To find the biaxial strain in its plane that gives LiBr (single layer) a mean nearest-neighbour distance of 2.55 Å within 0.01 Å, I ran PBEsol calculations in GPAW 26.7.0. Runs are possible only at 0, +0.8, +1.6 and +3.2 %.

I started at 0 %, which gives 2.52 Å.
The value so far is too low. Since stretching a crystal usually moves its atoms apart, the next run was +0.8 %, which gave 2.53 Å.
Right direction, too short a step. Going further, to +3.2 %, gives 2.58 Å.
A linear estimate through the last two runs gives about +1.76 %. +1.6 % is the nearest setting there, with 2.55 Å.
This lies within the tolerance of the target, which ends the search.